# The uniaxial strain along z at which BeS (zinc blende) reaches a target energy above the undeformed crystal

Which uniaxial strain along z gives BeS (zinc blende) an energy above the undeformed crystal of 6.7 meV/atom, within 0.3 meV/atom? We address this with r2SCAN calculations in the unnamed plane-wave code. Calculations are available only at -3, -2.5, -2, -1.5, -1 and -0.5 %.

Our first run uses -2.5 % and returns 4.7 meV/atom. The result to date is too low. The next step follows from the fact that the energy rises as the crystal is deformed further. Setting -3 % gives 6.8 meV/atom. With this result inside the tolerance, the search stops.